# Which of the crystals of three elements has the wanted minimum direct gap

Goal: a minimum direct gap of 1.357 eV, within 0.100 eV, among 11 crystals of three elements. The minimum direct gap comes from vdW-DF-cx calculations in SIESTA 5.4.2, one candidate at a time. For all candidates the mean atomic mass is known in advance:

\begin{tabular}{lr}
\hline
candidate & mean atomic mass (u) \\
\hline
Rb2SnCl6 (Fm-3m) & 56 \\
ZnGeN2 (P2\_1/c) & 42 \\
LaGaO3 (cubic perovskite) & 51 \\
GaInSe2 (R3m) & 86 \\
ZnCdP4 (F222) & 50 \\
Ca4Bi2O (I4/mmm) & 85 \\
Cu3AsS3 (R3c) & 52 \\
NbRhGe (half-Heusler) & 89 \\
TiSiO4 (Pmma) & 23 \\
CaTiF6 (Fm-3m) & 25 \\
Ba3SeO2 (I4/mmm) & 87 \\
\hline
\end{tabular}

Among crystals of three elements, the mean atomic mass and the minimum direct gap have mostly moved in opposite directions in earlier results: where the mean atomic mass is higher, the minimum direct gap is usually smaller. The search uses this as a guide. I start with CaTiF6, which gives 4.830 eV. That is too high, so the next candidate should have a higher mean atomic mass: NbRhGe, with 89 u. It gives 0.989 eV. A linear estimate from the last two results gives a mean atomic mass of about 83 u. The closest remaining candidate is Ca4Bi2O (85 u). Its result is 1.178 eV. Since the value is too low, a lower mean atomic mass is needed. Rb2SnCl6 has 56 u and gives 2.029 eV. Summary after four runs: the search found no crystal. With 1.357 eV as the target, the search rule and the results in hand place the wanted mean atomic mass between 56 u and 85 u, and no remaining candidate has a value there. The closest result was 1.178 eV, for Ca4Bi2O.